# Which of the point defects in crystals that contain antimony has the change in volume per atom I need

This page records a search among 13 point defects in crystals that contain antimony for a change in volume per atom of 4.8 % (tolerance 0.4 %). Calculations were done one by one with PBE in ABINIT 10.8.3. The table below gives the distance to the site's neighbours of each candidate, taken from earlier calculations.

| candidate | crystal structure | defect | mean distance to neighbours (Å) |
|---|---|---|---|
| GaSb | zinc blende | 25% Si | 2.6817 |
| GaInSbP | P3m1 | 25% Si, −2.4% biaxial strain in the (0001) plane | 2.5070 |
| Ga8Sb3As2P3 | Pm | Sn-doped, cell of 32 atoms | 2.6433 |
| In4SbAsP2 | R3m | 25% Sn | 2.7191 |
| Al3SbAs2 | P3m1 | 16.7% Be | 2.3809 |
| AlSb | I-4m2 | 25% Sn, −1.5% biaxial strain in the (001) plane | 2.9024 |
| In2SbAs | P3m1 | 25% Zn | 2.6227 |
| In2SbP | R3m | 25% S | 2.7464 |
| In4SbP2N | Pmm2 | 25% Sn | 2.3145 |
| GaInSb2 | P3m1 | 25% Te | 2.8243 |
| AlGa3Sb3P | Cm | 16.7% Ge | 2.6622 |
| AlB2SbP2 | P3m1 | Ge-doped, cell of 24 atoms | 2.1132 |
| InSb | wurtzite | 25% Pb | 3.0309 |

The choice follows a trend seen earlier among point defects in crystals that contain antimony, where a larger distance to the site's neighbours mostly goes with a larger change in volume per atom.

The first candidate is GaInSbP with 25% Si, and its change in volume per atom comes out as 1.2 %. That is too low, so next is a crystal with a larger distance to the site's neighbours: In2SbP with 25% S, with 2.7464 Å. It gives 2.1 %. Below the target, so I went to a larger distance to the site's neighbours. AlSb with 25% Sn (2.9024 Å) gives 5.1 %. That is close enough to 4.8 %, so the search ends with this crystal.